### Matching a required band gap within crystals of space group R3m

Sought: one of 10 crystals of space group R3m with a band gap of 3.20 eV, within 0.10 eV. Candidates are calculated one at a time with mBJ in VASP. Structures were relaxed beforehand with r2SCAN. Known mean atomic mass of the candidates:

\begin{tabular}{lr}
\hline
candidate & mean atomic mass (u) \\
\hline
Zn5Se4S & 67 \\
MgS & 28 \\
Cd5Se4S & 91 \\
Al2Ga2Sb3As & 79 \\
KNbO3 & 36 \\
ZrTiPb2O6 & 65 \\
MgTe & 76 \\
TlGeI3 & 132 \\
SiC & 20 \\
GeTe & 100 \\
\hline
\end{tabular}

For crystals of space group R3m, earlier results link a higher mean atomic mass to a smaller band gap in most cases. The choice follows this rule.

For Zn5Se4S, the first candidate, the band gap is 2.86 eV. The value falls short of the target, so the next candidate has a lower mean atomic mass. ZrTiPb2O6, at 65 u, gives 3.18 eV. This meets the target within the tolerance, so the search ends here with this crystal.